Using PBEsol in VASP, we search for the thickness of a film with (10-10) faces at which the surface energy of TaSiC2 (P6_3mc) equals 1.704 J/m² to within 0.009 J/m². The calculations, however, can be carried out only at 5.5, 8.3, 11.1 and 13.9 Å, so any answer has to come from among these settings.

The first run, at 11.1 Å, gives 1.778 J/m². The value is above the target, but from one run alone we cannot tell in which direction to go. A second run at 13.9 Å gives 1.709 J/m². That falls within the tolerance, so no further runs are needed, and the search is complete after two runs.